The target is a minimum direct gap of 3.287 eV for TiO2 (I4_1/amd), within 0.030 eV, and the variable to adjust is the thickness of a film with (101) faces. Each run was a calculation with r2SCAN+D3(BJ)-ATM in the unnamed plane-wave code. Because the available runs cover just 3.5, 7, 10.5 and 14 Å, the question can only be answered to the resolution of these settings.

Starting at 7 Å gives a value of 3.688 eV. This is too high. One result is not enough to tell which way to move, so a second run was done at 10.5 Å, and it gives 3.437 eV. The value moved towards the target without reaching it, so 14 Å was tried next and gives 3.276 eV. This is within the tolerance, so the search ended here.